To find which of 13 crystals that contain boron reaches a bulk modulus of 140.1 GPa within 7.0 GPa, we ran PET-MAD-S 1.6 calculations in UPET 0.3.1, one candidate at a time. The table below lists the formation energy of each candidate, taken from earlier calculations.

| candidate | formation energy (eV/atom) |
|---|---|
| In3B5As8 (Pm) | 0.1716 |
| GaB3P2N2 (Amm2) | -0.1108 |
| Al3B2As3P2 (R3m) | -0.2602 |
| Al5BP2N4 (P3m1) | -1.0691 |
| AlInB2P4 (R3m) | -0.1490 |
| Al3InB2N6 (P3m1) | -0.8570 |
| Al2GaBSb4 (P3m1) | 0.0270 |
| B4SbAs3 (P-43m) | 0.0464 |
| Ga5BAs2N4 (P3m1) | -0.3436 |
| InB5N6 (P31m) | -0.8631 |
| Al2InB3N6 (Cm) | -0.7827 |
| Ta2VB6 (R-3m) | -0.7280 |
| InB3Sb4 (P-43m) | 0.4438 |

Among crystals that contain boron, a higher formation energy had mostly gone with a lower bulk modulus in earlier results, and we chose candidates accordingly.

1. The search began with Al3InB2N6. Its bulk modulus was 209.2 GPa.
2. Too high. The next candidate, Ga5BAs2N4, had a higher formation energy of -0.3436 eV/atom and came out at 139.6 GPa.

So this was the crystal in question, found after two runs.